## Search among crystals of space group R-3 for a crystal with a set band gap

It is to be found which of 12 crystals of space group R-3 reaches a band gap of 2.750 eV to within 0.100 eV. For this, PBE calculations in GPAW are run on one candidate at a time. Earlier calculations provide the formation energy of every candidate, as shown below.

```
candidate  formation energy (eV/atom)
Al2O3                         -2.8858
LiBiO3                        -1.1965
KSbN2O8                       -0.4546
ScNbSe3                       -1.2011
Na2WSnO6                      -1.9322
KSbO3                         -1.6128
Tl6TeO6                       -0.7698
Ni5CuSe6                      -0.2069
V2Te3                         -0.3212
Ni6Pd                          0.0263
Ba2ScTaS6                     -1.7021
La2CrAlO6                     -2.9997
```

The selection is guided by a trend seen in earlier results for crystals of space group R-3: where the formation energy is higher, the band gap is mostly smaller.

A first calculation was made for Al2O3, giving 5.564 eV. Since the result was too high, ScNbSe3 was chosen next for its higher formation energy of -1.2011 eV/atom. A value of 0.000 eV was obtained. The linear estimate based on the last two results is a formation energy of about -2.0338 eV/atom. Since Na2WSnO6, with -1.9322 eV/atom, comes nearest among the remaining candidates, it was chosen, and 2.751 eV was found. The result matches the target, 2.750 eV, and this crystal is accepted. The search is completed after three runs.